# Locating the pressure at which Ru (hcp) attains a required lattice parameter c

This section describes a search for the pressure at which the calculated lattice parameter c of Ru (hcp) equals 4.2157 Å within 0.0030 Å. All runs used PET-OMAD-S as implemented in UPET. Runs are available at 0, 4, 8, 12 and 16 GPa and at no other settings.

At 0 GPa, the calculated value is 4.2442 Å. The value obtained so far is too high. Since pressure usually shortens the lattice parameters, the next run was made at 4 GPa, which gives 4.2293 Å. From the last two runs, a linear estimate puts the target at approximately 7.7 GPa. At 8 GPa, the closest available setting, the value is 4.2155 Å. This lies within the tolerance, and the search ends here.

All runs described above are summarised below, in the order in which they were performed.

| pressure (GPa) | c (Å) |
|---|---|
| 0 | 4.2442 |
| 4 | 4.2293 |
| 8 | 4.2155 |